Question: at which biaxial strain in the (0001) plane does the mean nearest-neighbour distance of LaYAl2O6 (R32) reach 2.0065 Å, within 0.0030 Å? Calculations with PBE in Quantum ESPRESSO answer it. The calculations can be done at -2.4, -1.2, 0, +1.2 and +2.4 % and at no other setting.

The first run is at −2.4 %. It gives 1.9780 Å. Because stretching a crystal usually moves its atoms apart and the current value is too low, the next setting to try is −1.2 %. This yields 1.9915 Å. Draw a straight line through the last two results. It meets the target at roughly +0.1 %. Next run: 0 %, giving 2.0055 Å. The target was 2.0065 Å. This result is within the tolerance, so the search ends.